For TiSi2SnC2 (P3m1), we looked for the pressure at which the lattice parameter c was 10.168 Å, give or take 0.009 Å. We ran PBEsol in VASP 6.6.1 at one setting after another. We restricted ourselves to 0, 2, 4 and 8 GPa, because no calculations could be carried out at any other setting.

We began with a run at 0 GPa, which gave 10.255 Å. We were too high at this stage. Since pressure usually shortens the lattice parameters, we moved to 2 GPa, on the side that should correct this. That run gave 10.208 Å. We drew a straight line through the last two results. It crossed the target at about 3.7 GPa, so we ran the nearest available setting, 4 GPa, and got 10.164 Å. This was within the tolerance, so the search stopped here.